Strain along [001] under uniaxial stress and the volume per atom of Ni3Cu3Sn2 (Pm): locating a target value

The task is to find the strain along [001] under uniaxial stress at which Ni3Cu3Sn2 (Pm) has a volume per atom of 13.467 Å³. A deviation of 0.008 Å³ is allowed. Each run is a calculation with MACE-MPA-0, done in MACE. The runs can be done at -3, -2, -1 and 0 %. No other settings are possible.

At 0 %, the first calculation gives 13.576 Å³. We have a value that is too high. It is known that stretching a crystal usually gives it more volume. This points to -1 % as the next setting. That run gives 13.523 Å³. A linear estimate from the last two runs gives about -2.1 %. The nearest available setting is -2 %. There we get 13.469 Å³. This meets the target of 13.467 Å³ within the tolerance. The search took three runs.

For reference, the runs are listed below in the order in which they were made.

```
strain (%)  volume per atom (Å³)
0                         13.576
-1                        13.523
-2                        13.469
```